Searching among films with (11-20) faces for a given surface energy

Which of 15 films with (11-20) faces has a surface energy of 0.71 J/m², give or take 0.10 J/m²? To answer this, we calculate the surface energy of one candidate after another, using r2SCAN in the unnamed plane-wave code.

From earlier calculations we know the mean nearest-neighbour distance of each candidate, and these values are collected in the table that follows.

| candidate | crystal structure | film | mean nearest-neighbour distance (Å) |
|---|---|---|---|
| MgHgTe2(11-20) | R3m | 6.9 Å | 2.77 |
| MgCN2(11-20) | P6_3/mmc | 4.9 Å | 1.43 |
| CsIBr2(11-20) | R-3m | 16.1 Å | 2.98 |
| TaNbC2(11-20) | P-6m2 | 3.7 Å | 2.05 |
| CoAgO2(11-20) | P6_3/mmc | 7.1 Å | 1.91 |
| ZnCdSe2(11-20) | R3m | 8.3 Å | 2.46 |
| Li2NbBiO6(11-20) | R-3 | 10.4 Å | 1.94 |
| GaBiTeO6(11-20) | P312 | 10.4 Å | 1.94 |
| K2PtC2(11-20) | P-3m1 | 5.1 Å | 2.00 |
| In3AsP2(11-20) | P3m1 | 10.5 Å | 2.55 |
| In2S3(11-20) | R-3c | 9.9 Å | 2.53 |
| In3P2N(11-20) | P3m1 | 7.9 Å | 2.32 |
| Al2GaP3(11-20) | P3m1 | 3.9 Å | 2.28 |
| Nb2CN(11-20) | R-3m | 4.7 Å | 2.14 |
| ZrHfTiN3(11-20) | P3m1 | 4.7 Å | 2.13 |

We can guide the search with a trend seen in earlier results for films with (11-20) faces: where the mean nearest-neighbour distance is larger, the surface energy is mostly lower.

As a first candidate we take MgHgTe2(11-20), which gives 0.28 J/m². That falls short of the target, so we move to In3AsP2(11-20), which has a smaller mean nearest-neighbour distance of 2.55 Å. The calculation gives 0.66 J/m². With this result the search is over, because this crystal is the one being sought.